### SrCa (CsCl type): reaching a target shear modulus by varying the share of Sr replaced by La

Question: at which share of Sr replaced by La does the shear modulus of SrCa (CsCl type) reach 8.00 GPa, within 0.70 GPa? Calculations with PBEsol in the unnamed code answer it. Runs are available only at 0, 25, 50, 75 and 100 %.

Starting at 50 % gives 11.19 GPa. That is too high. One run does not show which way to go. A second run is made at 75 %. It gives 13.49 GPa. A straight line through the last two runs reaches the target at about 15 %. The nearest setting available is 25 %. It gives 9.55 GPa. By a straight line through the last two results, the target lies near 5 %. So the next run is at 0 %. It gives 6.27 GPa. Result: no setting found. The target, 8.00 GPa, sits between the values for the neighbouring settings 0 % and 25 %. 25 % is nearest with 9.55 GPa. A linear estimate places 8.00 GPa at about 13 %.